Our question concerns TlSbO2 (P4mm): what biaxial strain in the (001) plane brings its minimum direct gap to 1.56 eV, give or take 0.01 eV? To find out, we run PBE+D3(BJ) calculations in VASP 6.6.1. For this task, the runs have been set up at -2.25, -1.5, -0.75 and 0 % and at no other settings.

A first run at -0.75 % gives a value of 1.58 eV. The value lies above the target. Since one run does not show the direction, we try -2.25 % next, which gives 1.48 eV. Since the results at -2.25 % and -0.75 % bracket the target, the next run is at -1.5 %, in between, and gives 1.53 eV. No available setting meets the target of 1.56 eV. It lies between the results for the neighbouring settings -1.5 % and -0.75 %, yet both miss it by more than the tolerance allows. Of these, -0.75 % comes closest with 1.58 eV, while linear interpolation between them places the target at roughly -1.05 %.